# Which of the crystals of space group P6_3/mmc has the required electron mean free path at 300 K

Among 12 crystals of space group P6_3/mmc, we want the one whose electron mean free path at 300 K lies within 1.0 nm of 18.0 nm. We calculate the electron mean free path at 300 K for one candidate at a time with r2SCAN, using the unnamed plane-wave code.

The table below lists the Drude plasma energy of each candidate, taken from earlier calculations.

| candidate | Drude plasma energy (eV) |
|---|---|
| SrPdAs | 4.67 |
| OsB2 | 3.75 |
| Ag | 9.15 |
| LaZnSi | 3.42 |
| Pd | 5.83 |
| RuB2 | 3.67 |
| Ti2In | 3.26 |
| Cd | 8.09 |
| Hf2S | 2.97 |
| SrPtAs | 4.79 |
| ReB2 | 6.19 |
| Au | 9.00 |

In earlier results for crystals of space group P6_3/mmc, candidates with a higher Drude plasma energy mostly showed a longer electron mean free path at 300 K. That trend guides the selection here.

1. First up is OsB2, with a calculated electron mean free path at 300 K of 3.8 nm.
2. Since the value is too low, the next choice is ReB2, whose Drude plasma energy of 6.19 eV is higher. It yields 17.7 nm.

That result is within the tolerance, so this crystal is the one sought.